## Choosing the pressure for a target effective electron mass in MoTe4Br (P-1)

This section looks for the pressure that brings the effective electron mass of MoTe4Br (P-1) to 0.38 mₑ within 0.01 mₑ. Each run is an r2SCAN+D3(BJ) calculation in VASP. You can pick from 0, 1, 2 and 4 GPa, and no other settings are possible for the runs.

We start at 0 GPa and get 0.44 mₑ. The first run, at the outermost setting, gave a value that is too high. With that, the search can only move in one direction. Next comes 1 GPa, with a result of 0.40 mₑ. Since the last step went the right way without reaching the target, we try 2 GPa, further on, which gives 0.37 mₑ. The result lies within the tolerance, which completes the search. For the record, interpolation between runs gives about 1.67 GPa for exactly 0.38 mₑ.